## Minimum direct gap of In2SiGeO7 (Cm) as a function of biaxial strain in the (001) plane

At what biaxial strain in the (001) plane does the minimum direct gap of In2SiGeO7 (Cm) come to 2.23 eV, within 0.01 eV? Calculations with PBEsol in Quantum ESPRESSO 7.5 answer this. Values exist only at 0, +0.8, +1.6 and +2.4 %, with no intermediate settings.

The search starts at 0 %, with 2.48 eV. Since the result at the extreme setting was already too high, the search continues on the one remaining side with +0.8 %, which gives 2.40 eV. By a straight line through the two latest runs, the target lies at about +2.50 %, so +2.4 % is next, giving 2.23 eV. The result matches the target of 2.23 eV within the tolerance, so the search ends after three runs.